The aim is to identify which of 12 crystals that contain chromium has a density of 8.56 g/cm³, within 0.20 g/cm³. The density is calculated for one candidate at a time with MACE-MPA-0 in MACE 0.3.16. The mean atomic mass is known for all candidates, as shown in the table.

```
candidate	structure	mean atomic mass (u)
TaCrWP3	P3m1	85.0
Cr3Fe3Ni2N2	P-4m2	46.9
K2CrTlF6	Fm-3m	44.9
CrMoC2	P4/mmm	43.0
CrFeO3	R3c	31.2
Cr3SiP	P-42_1m	43.0
Cr4CdFeS8	F-43m	45.2
CrAlNi6	P4/mmm	53.9
Cr2FeAuO4	C2/m	52.6
Cr3CN2	P-3m1	32.7
TaCr2	cubic Laves	95.0
Hf3Nb2Cr3N8	Pm	61.8
```

Among crystals that contain chromium, a higher mean atomic mass has mostly been found together with a higher density in earlier results, and the search is guided accordingly.

A first calculation for Hf3Nb2Cr3N8 gave a density of 9.91 g/cm³. To bring the value down, the search moved to a lower mean atomic mass: Cr2FeAuO4, with 52.6 u, gave 7.21 g/cm³. A linear estimate from the last two points places the target near a mean atomic mass of 57.2 u. The closest remaining candidate is CrAlNi6, at 53.9 u, which yielded 8.01 g/cm³. The search was ended without a match. On the basis of the results so far and the rule that guided the search, the wanted crystal is expected to have a mean atomic mass between 53.9 u and 61.8 u, but none of the untried candidates falls in that range. The closest result was obtained for CrAlNi6, at 8.01 g/cm³.